At what strain along [010] under uniaxial stress does the transverse strain of ZnGeAsP (I2_12_12_1) reach −0.43 %, within 0.06 %? We answer this with calculations using PBE in VASP. Only the following settings are available for runs: -2, -1, +1 and +2 %.

At −2 %, the starting point, the result is 0.64 %. Our current result is too high. We know that a crystal that is stretched in one direction usually shrinks across it, and this tells us to move to +1 %. There the value is −0.30 %. Not far enough yet. The next setting along the same direction is +2 %, and it gives −0.59 %. No setting meets the target of −0.43 %. Its value lies between the results for the neighbouring settings +1 % and +2 %, but both miss the tolerance. The nearer one is +1 %, which gives −0.30 %. Interpolating linearly between them, the target would be reached at about +1.4 %.